A crystal with the wanted minimum direct gap, picked from crystals of three elements

This search goes through 11 crystals of three elements looking for a minimum direct gap of 0.843 eV (tolerance 0.080 eV). Each candidate is calculated on its own, using PBEsol in the unnamed code.

Earlier calculations give the mean nearest-neighbour distance for all candidates, collected in this table.

| candidate | structure | mean nearest-neighbour distance (Å) |
|---|---|---|
| SiGeO4 | Cmmm | 1.808 |
| ZnCr2O4 | I4_1/amd | 1.958 |
| La3Au3As4 | I-43d | 2.797 |
| NbAsO4 | P-1 | 1.824 |
| Ge2SnO6 | C2/c | 1.780 |
| SiGe5N8 | Cc | 1.799 |
| Al3InSb4 | Pmm2 | 2.681 |
| Al7As6P | R3 | 2.427 |
| CdSnSe2 | R3m | 2.685 |
| AgNbO3 | C2/m | 1.981 |
| Ce3ZrO8 | C2/c | 2.193 |

For crystals of three elements, past results show mean nearest-neighbour distance and minimum direct gap mostly moving in opposite directions: a larger mean nearest-neighbour distance, a smaller minimum direct gap. That steers the search. First candidate: Ce3ZrO8, with a minimum direct gap of 1.977 eV. The last result is above the target, so the search moves to a larger mean nearest-neighbour distance. La3Au3As4, with 2.797 Å, gives 0.834 eV. So this crystal is the one the search was after. Done after two runs.